# Finding a crystal with the wanted effective hole mass among crystals of three elements

This page follows a search among 9 crystals of three elements for an effective hole mass of 1.67 mₑ, within 0.05 mₑ. Each candidate gets its own PBE calculation in ABINIT. Previous calculations supply the minimum direct gap for all candidates. We list them here.

```
candidate     structure  minimum direct gap (eV)
Al2GaN3          P6_3mc                     3.05
KBH4              F-43m                     6.43
Si3SnC4           P-43m                     1.82
Al3Ga2As5           R3m                     0.85
ZrCoAs     half-Heusler                     1.94
Mg2AsF              R3m                     0.99
K2TeBr6           Fm-3m                     2.23
Sc5Al3N8             Pm                     0.49
Si2P2O           Cmc2_1                     1.74
```

Earlier results for crystals of three elements show that those with a larger minimum direct gap mostly have a larger effective hole mass. We use this to guide the choice.

We begin with Sc5Al3N8 and obtain an effective hole mass of 0.44 mₑ. The result is too low. Next comes Al2GaN3, whose minimum direct gap is larger at 3.05 eV, and it yields 0.81 mₑ. Since the value is too low, we try KBH4, which has a larger minimum direct gap (6.43 eV). It gives 1.65 mₑ. This is the crystal we look for, and no further candidates are needed.